# Selecting from crystals that contain selenium a crystal with a chosen band gap

Here the search runs over 9 crystals that contain selenium. The aim is a band gap of 1.056 eV, within 0.080 eV, and each candidate is calculated separately with mBJ in VASP. The crystal structures had been relaxed beforehand with another method, PBEsol. The table below gives the mean atomic mass of each candidate, which is known beforehand.

```
candidate           mean atomic mass (u)
ZnCdCu4Si2Se8 (Pm)                    70
Mg2SeS (R-3m)                         40
ZrHf3Se8 (P-42m)                     105
GeSb2Te2Se2 (Imm2)                   104
Cd4TeSe2S (Pmm2)                      96
Ca4Te3Se (Pm-3m)                      78
ZnCdSe4 (P2_1/c)                      82
MgZn2Se3 (P3m1)                       65
Mg7Se6S (Imm2)                        48
```

Among crystals that contain selenium, a higher mean atomic mass has mostly gone together with a smaller band gap in earlier results, and the search makes use of this.

The search starts with ZnCdCu4Si2Se8. Its band gap is 1.222 eV.

Since the value is too high, the next candidate is Ca4Te3Se, with a higher mean atomic mass of 78 u. Its result is 2.153 eV.

Against expectation, Ca4Te3Se ends up further from the target. The mean atomic mass is a guide, not a law, and the search continues. To bring the value down, we move to a higher mean atomic mass and take Cd4TeSe2S, at 96 u. The calculation gives 1.741 eV.

This is too high, so the next candidate should have a higher mean atomic mass: ZrHf3Se8, with a mean atomic mass of 105 u. It gives 1.096 eV.

Since the result is within the tolerance, the search has found its crystal.